At which strain along [100] under uniaxial stress does the density of Si3Ge3N8 (Pm) come to 4.177 g/cm³, within 0.004 g/cm³? Calculations with PBE in VASP 6.6.1 are used to answer this. Calculations are available only at the following settings: -1.5, 0, +1.5 and +3 %.

A first calculation at 0 % gives 4.230 g/cm³.
As the result to date is too high, and because stretching a crystal usually lowers its density, the search moves to +1.5 %. This gives 4.202 g/cm³.
A linear estimate from the last two runs puts the target at about +2.8 %. The closest setting available is +3 %, and it gives 4.175 g/cm³.
The result agrees with the target of 4.177 g/cm³ within the tolerance, so the search stops here.